The aim is to find the shear strain between [001] and [010] at which KLaTi2O6 (Pmm2) has a minimum direct gap of 1.918 eV, within 0.005 eV. The minimum direct gap is calculated with PBEsol in VASP 6.6.1. The available settings are limited to 0, +1.8, +3.6 and +5.4 %.

At 0 %, the first run yields 2.025 eV.

With the extreme setting already giving too high a value, only settings in one direction are left to test. Next is +1.8 %, with a result of 2.003 eV.

Moving further in the same direction, to +3.6 %, gives 1.963 eV.

From a linear estimate through the last two points, the target lies at about +5.6 %. The run at the nearest available setting, +5.4 %, gives 1.916 eV.

This meets the target of 1.918 eV within the tolerance, and no further runs are needed.

The table below lists all runs described above, in the order in which they were performed.

<table>
<tr><th>strain (%)</th><th>minimum direct gap (eV)</th></tr>
<tr><td>0</td><td>2.025</td></tr>
<tr><td>1.8</td><td>2.003</td></tr>
<tr><td>3.6</td><td>1.963</td></tr>
<tr><td>5.4</td><td>1.916</td></tr>
</table>